This section searches 12 crystals of two elements for one with a volume per atom of 15.64 Å³ to within 0.80 Å³, calculating the volume per atom of each candidate in turn with PBE in the unnamed plane-wave code.

Each candidate is listed with its mean atomic mass, which is already known.

| candidate | structure | mean atomic mass (u) |
|---|---|---|
| HfS4 | P6/mmm | 61.3 |
| Ti2C5 | P-6m2 | 22.3 |
| InAs | wurtzite | 94.9 |
| B3As4 | I-43d | 47.4 |
| Zr4Si3 | C2/m | 64.2 |
| Tl3As2 | R-3c | 152.6 |
| EuFe3 | Cu3Au type | 79.9 |
| Mg3Cl | I4/mmm | 27.1 |
| Be2Bi | cubic Laves | 75.7 |
| ScH5 | P6/mmm | 8.3 |
| CuH2 | I4/mmm | 21.9 |
| BiS4 | Im-3m | 67.4 |

In earlier results for crystals of two elements, mean atomic mass and volume per atom mostly rise together, with a higher mean atomic mass corresponding to a larger volume per atom. Candidates are chosen accordingly.

Run 1: Tl3As2, volume per atom 31.34 Å³. Above target, so the next choice is Be2Bi, with a lower mean atomic mass of 75.7 u. It yields 16.60 Å³. A straight line through the last two results puts the target at a mean atomic mass of about 70.7 u. Of the remaining candidates, BiS4 comes nearest (67.4 u). It gives 25.89 Å³. Contrary to the rule, BiS4 lies further from the target than the previous candidate, so the mean atomic mass does not determine the result alone. Since the result exceeds the target, the search turns to CuH2, whose mean atomic mass is lower, at 21.9 u. Its result is 8.99 Å³. Linear estimate from the last two points: target at a mean atomic mass of about 39.8 u. Closest remaining candidate: B3As4, at 47.4 u. Result: 15.54 Å³. This meets the target within the tolerance, and the search among the crystals ends here.